Pressure as a control on the density of Ru (hcp)

The aim here is to find the pressure at which Ru (hcp) attains a density of 12.153 g/cm³, to within 0.030 g/cm³. The density is computed with GFN1-xTB in tblite 0.8.0. It should be kept in mind that the calculations were restricted to 0, 2.5, 5, 7.5 and 10 GPa.

Starting at 10 GPa, the result is 12.443 g/cm³.

The current value is too high, and the physics offers a clear guide here: pressure raises the density. Following this, the search turns to 5 GPa, where the value is 12.204 g/cm³.

The change was in the right direction but too small, so we go on to 0 GPa and obtain 11.941 g/cm³.

The runs at 0 GPa and 5 GPa enclose the target. A calculation at 2.5 GPa, between them, gives 12.078 g/cm³.

Between the adjacent settings 2.5 GPa and 5 GPa, the results enclose the target of 12.153 g/cm³, but each lies outside the tolerance, so no setting qualifies. The closest result, 12.204 g/cm³, comes from 5 GPa. A linear estimate puts the crossing at about 4.0 GPa.